**Screening crystals that contain gallium for a target minimum direct gap**

Among 9 crystals that contain gallium, a crystal is sought whose minimum direct gap lies within 0.200 eV of 1.161 eV. The minimum direct gap is obtained candidate by candidate from GLLB-SC calculations in GPAW. All calculations start from structures that had previously been relaxed with PBEsol.

The known values of mean atomic mass for the candidates are collected in the table below.

| candidate | mean atomic mass (u) |
|---|---|
| Ga5InAs6 (Cm) | 76 |
| Ga2HgS4 (I-4) | 67 |
| ZnAlGaO4 (Imma) | 32 |
| ScGaO3 (R-3) | 33 |
| ScGaN2 (P-6m2) | 36 |
| GaInN2 (R3m) | 53 |
| GaBP2 (P3m1) | 36 |
| GaAgSe2 (I-42d) | 84 |
| Al4Ga4AsP7 (P3m1) | 42 |

Among crystals that contain gallium, earlier results indicate that a higher mean atomic mass mostly goes with a smaller minimum direct gap. The selection of candidates is guided accordingly. The search started from ScGaO3, for which the calculated minimum direct gap is 7.463 eV. Since the value exceeds the target, the next candidate was chosen with a higher mean atomic mass. This is GaAgSe2, at 84 u, and the result was 1.042 eV. As this agrees with the target of 1.161 eV, the crystal in question is the one sought, found after two runs.